Which of 10 films that contain silicon has an ionisation energy of 6.88 eV, within 0.10 eV? To find out, the ionisation energy is calculated with PBEsol in Quantum ESPRESSO for one candidate at a time. For each candidate, the band gap is already known from earlier calculations, and we list it below.

| candidate | crystal structure | film | band gap (eV) |
|---|---|---|---|
| SiSn(0001) | P6_3/mmc | 6.9 Å, H-capped | 0.69 |
| HfSiO4(100) | P4/nbm | 10.1 Å | 4.05 |
| SiN2(110) | Pa-3 | 7.9 Å | 0.33 |
| SiGeO4(100) | Cmmm | 6.1 Å | 3.28 |
| SiO2(100) | P4_32_12 | 10.1 Å | 2.34 |
| CdSiAs2(11-20) | R3m | 8.2 Å | 0.32 |
| Si4C(100) | I-4m2 | 3.5 Å | 0.19 |
| SiGeSn2(11-20) | R3m | 8.6 Å, H-capped | 0.88 |
| GaSiO3(10-11) | P-31m | 10.1 Å | 3.22 |
| MgSiN2(110) | I-42d | 8.2 Å | 2.53 |

For films that contain silicon, earlier results indicate that the ionisation energy is mostly higher where the band gap is larger. The choice of candidates follows this trend.

Starting with Si4C(100), we obtain an ionisation energy of 4.59 eV.

We are below the target, so a crystal with a larger band gap comes next. For MgSiN2(110), with 2.53 eV, the value is 5.36 eV.

To raise the value, the next candidate is HfSiO4(100), with a larger band gap, namely 4.05 eV. Its result is 7.52 eV.

The linear estimate from the last two results is a band gap of about 3.60 eV. Among the remaining crystals, SiGeO4(100), with 3.28 eV, is nearest, and its value is 8.21 eV.

Here the rule of thumb fails, since SiGeO4(100) lies further from the target than before. Other factors besides the band gap play a part, and the search continues. Since the value is too high, we choose GaSiO3(10-11), which has a smaller band gap of 3.22 eV. The calculation yields 6.97 eV.

The result agrees with the target within the tolerance, so the search ends with this crystal.